At what share of In replaced by Al does the volume per atom of In2SbP (P-4m2) come to 29.9 Å³, within 0.3 Å³? To answer this, we ran calculations with PBEsol in VASP 6.6.1 at a sequence of settings. The set of settings we were able to run comprises 0, 25, 50, 75 and 100 % and nothing else.

We began at 75 % and obtained 25.7 Å³. The result lay too low. To learn which way to move, we ran a second calculation at 50 %, giving 27.0 Å³.

The last step went in the right direction but not far enough, so we continued further to 25 %, which gave 28.3 Å³. That step was in the right direction but fell short, and going on to 0 % gave 29.8 Å³. That is close enough to the target of 29.9 Å³, and no further runs were needed.